Using PBE in VASP 6.6.1, we calculate the density of one candidate at a time, looking among 13 crystals that contain selenium for one that gives 2.801 g/cm³ within 0.200 g/cm³. Here is the mean atomic mass of each candidate, known before the search begins.

```
candidate,mean atomic mass (u)
CdSnSe2 (P3m1),97
TaNbSe5 (Imma),96
CdPbSe2 (R-3m),119
Cd4TeSeS2 (Pm),90
WSe3 (P4/ncc),105
Mg5Zn3Se8 (R3m),59
Cd8SeS7 (P3m1),75
Mg3Se2S (I-4m2),44
Mg4Te2SeS (P4mm),58
Cd12Te2Se9S (Cm),98
Ca3Se2S (P3m1),52
Lu4ZrSe4O4 (C2/m),90
GaTlTeSe (Ima2),120
```

Among crystals that contain selenium, earlier results show that the density is mostly higher when the mean atomic mass is higher. This guides our choice of candidate. The first candidate is Cd4TeSeS2, and its density comes out as 5.084 g/cm³. We are above the target, so we go to Ca3Se2S, whose mean atomic mass of 52 u is lower. This gives 3.344 g/cm³. To bring the value down toward the target, we try Mg3Se2S, with a lower mean atomic mass of 44 u. The result is 2.848 g/cm³. This lies within the tolerance, so the search ends with this crystal.